The task is to find, among 10 films that contain nitrogen, a crystal with a surface energy of 1.4 J/m² within 0.1 J/m². We calculate one candidate after another with AM05, using SIESTA. Each candidate's mean nearest-neighbour distance is known from earlier calculations. The values are as follows.

```
candidate      crystal structure    film  mean nearest-neighbour distance (Å)
SrZnNF(100)               P4/nmm   3.7 Å                                2.204
YSc2N3(110)               I4/mmm   4.6 Å                                2.156
AlN(11-20)              wurtzite   6.3 Å                                1.833
TiHgN2(11-20)               P3m1   3.4 Å                                1.909
Cd2NF(11-20)                R-3m   5.2 Å                                2.262
Hf3C2N(001)               I4/mmm   6.9 Å                                2.232
Na3N(11-20)               P6/mmm   4.4 Å                                2.378
Ba2N(10-11)                 R-3m  13.4 Å                                2.612
InN(110)             zinc blende  12.5 Å                                2.147
ZrNF(110)           half-Heusler   5.5 Å                                2.175
```

To choose the next candidate, I rely on earlier results for films that contain nitrogen: those with a larger mean nearest-neighbour distance mostly have a lower surface energy.

We begin the search with ZrNF(110). Its surface energy comes out as 1.2 J/m².

The value falls short of the target. We therefore try InN(110), which has a smaller mean nearest-neighbour distance of 2.147 Å, and obtain 1.4 J/m².

This matches 1.4 J/m² within the tolerance, so the search ends here after two runs.